Crystals of space group I4/mmm with a given volume per atom

Target: a volume per atom of 87.753 Å³ (within 2.000 Å³) among 14 crystals of space group I4/mmm. Candidates are calculated one at a time with PBE using VASP 6.6.1. For every candidate the mean atomic mass is available beforehand:

| candidate | mean atomic mass (u) |
|---|---|
| CdTeS4 | 61.4 |
| HfTe2 | 144.6 |
| Sc2SnSe5 | 75.4 |
| Lu2SiF2 | 83.2 |
| Be6S | 12.3 |
| Rb | 85.5 |
| Sr2TlO2 | 82.3 |
| Rb3Zn | 80.4 |
| CsH3 | 34.0 |
| Ga2SnO2 | 58.0 |
| RbBr3 | 81.3 |
| Al2Si | 27.3 |
| Mg2ZnTe3 | 82.8 |
| Si2As | 43.7 |

Earlier results for crystals of space group I4/mmm show that those with a higher mean atomic mass mostly have a larger volume per atom. This trend guides the choice of candidates, and it applies only to crystals of space group I4/mmm.

First candidate: CsH3, giving 18.441 Å³.

Below target, so a higher mean atomic mass is needed. Rb, at 85.5 u, gives 88.374 Å³.

The value lies within the tolerance, so this crystal is the answer to the search.